Effective hole mass across crystals that contain nitrogen: finding a match to the target

The search covers 9 crystals that contain nitrogen, looking for an effective hole mass of 0.457 mₑ within 0.010 mₑ, and each candidate is calculated individually with SCAN in VASP. The crystal structures were relaxed beforehand with PBEsol. The candidates and their band gaps, as obtained in earlier calculations, are as follows:

| candidate | band gap (eV) |
|---|---|
| Sc3Al2N5 (R-3m) | 0.9 |
| Li6AsN (P-6m2) | 0.7 |
| Al2InB3N6 (P3m1) | 0.9 |
| ScGaN2 (R-3m) | 1.2 |
| ScInN2 (R-3m) | 1.4 |
| YInN2 (R-3m) | 2.1 |
| TaRuCN (R3m) | 0.4 |
| YScN2 (Fd-3m) | 0.3 |
| ScAlN2 (R-3m) | 0.9 |

The choice of candidates is guided by earlier results for crystals that contain nitrogen, in which a larger band gap has mostly gone together with a larger effective hole mass.

First up is ScGaN2, with a result of 0.650 mₑ. Being too high, this calls for a candidate with a band gap that is smaller. Sc3Al2N5, at 0.9 eV, gives 0.456 mₑ. Since this meets the target value 0.457 mₑ, the search is finished.